# Finding a crystal with a chosen formation energy among crystals that contain lead

The task is to find, among 12 crystals that contain lead, one whose formation energy is -0.434 eV/atom to within 0.090 eV/atom. Each candidate is calculated in turn with optB88-vdW in SIESTA. Before the search, we gather the volume per atom of each candidate from earlier calculations into a table.

```
candidate            volume per atom (Å³)
CaGeSnPb5O2 (Amm2)                  25.33
SnPb3O (Pm-3m)                      26.96
HgPbS2 (P3m1)                       31.53
PbO (wurtzite)                      22.07
PbO (zinc blende)                   23.01
Sn2Pb4Bi2O13 (Imm2)                 16.06
BaSn2PbO6 (Amm2)                    14.70
CaTi2PbO6 (P4mm)                    12.36
Si3Ge4Pb2C (Cm)                     22.50
Y2SnPbO6 (R32)                      15.59
PbS (rock salt)                     27.47
PbO (P4/nmm)                        21.46
```

Among crystals that contain lead, a larger volume per atom mostly goes with a higher formation energy, according to earlier results. This helps us choose the next candidate.

A calculation for CaTi2PbO6 comes first and yields -3.081 eV/atom.

We are below the target, so we move to PbS, with a larger volume per atom of 27.47 Å³. Its result is -0.800 eV/atom.

The linear estimate from the last two results is a volume per atom of about 29.89 Å³. We take HgPbS2, whose volume per atom of 31.53 Å³ is nearest, and obtain -0.423 eV/atom.

This is the crystal we were looking for, so the search ends after three runs.